Calculations with MACE-MPA-0 in MACE 0.3.16 are used to find the biaxial strain in the (001) plane at which WMo3 (P4/mmm) has a volume per atom of 16.040 Å³, within 0.020 Å³. The set of permitted settings is limited to -0.75, 0, +0.75 and +1.5 %.

The search starts at 0 %, where the result is 15.757 Å³. The current value is too low. Since stretching a crystal usually gives it more volume, the next run uses +1.5 %, which gives 16.049 Å³. With this result inside the tolerance, the workflow finishes after two runs. Exactly 16.040 Å³ would follow at about +1.454 %, by interpolation between the runs.